Which of 11 crystals of space group I-4 has a band gap of 2.83 eV, within 0.20 eV? The band gap is calculated with WC in GPAW 26.7.0, one candidate at a time. Earlier calculations provide these volumes per atom for the candidates:

| candidate | volume per atom (Å³) |
|---|---|
| Al4Sb2AsP | 25.091 |
| TlCu2BSe4 | 20.690 |
| ZnCdSn2Sb4 | 32.355 |
| AlPO4 | 15.846 |
| BSbO4 | 13.236 |
| In2CdTe4 | 34.186 |
| BNO4 | 8.040 |
| InCu2BSe4 | 20.235 |
| Ga4InAs5 | 23.942 |
| AlCu2BSe4 | 18.977 |
| BeCdSi2As4 | 21.231 |

Within crystals of space group I-4, earlier results indicate that the band gap is mostly smaller where the volume per atom is larger. This guides which candidate comes next.

Candidate one is AlCu2BSe4, at 1.34 eV. Too low, so the search moves to a smaller volume per atom and takes BSbO4 (13.236 Å³), which yields 2.86 eV. This crystal is the one sought, and the search ends.